The question is at which biaxial strain in the (100) plane the density of TiTa2W3 (P2/m) reaches 15.880 g/cm³, within 0.030 g/cm³. We answer it with optB88-vdW calculations in SIESTA 5.4.2. The set of possible runs is limited to -1.2, 0, +1.2 and +2.4 %.

Starting at +1.2 %, the result is 15.701 g/cm³.

The current value is too low. It is known that stretching a crystal usually lowers its density. Following that, the next setting is -1.2 %, with a result of 16.045 g/cm³.

A straight line through the last two results hits the target at roughly 0.0 %. The nearest setting to that is 0 %, which gives 15.880 g/cm³.

So the result falls within the tolerance, and the search is finished after three runs.